## Finding the biaxial strain in the (010) plane that gives AlHO2 (Cmc2_1) a wanted band gap

This entry determines, by mBJ calculations in VASP, the biaxial strain in the (010) plane at which AlHO2 (Cmc2_1) attains a band gap of 7.655 eV within 0.008 eV. The structures used here had been relaxed beforehand with PBE+D3(BJ), not with the method of the calculations themselves. Only the settings -0.8, 0, +0.8 and +1.6 % are open to calculation.

At -0.8 % the result is 7.754 eV.

I began at an extreme setting, and the value came out too high. That leaves the settings on a single side, and of these I take 0 % next. The result is 7.708 eV.

A linear estimate from the last two runs puts the target near +0.92 %. I run at +0.8 %, the closest available setting, and get 7.652 eV.

This is within the tolerance, so I stop here.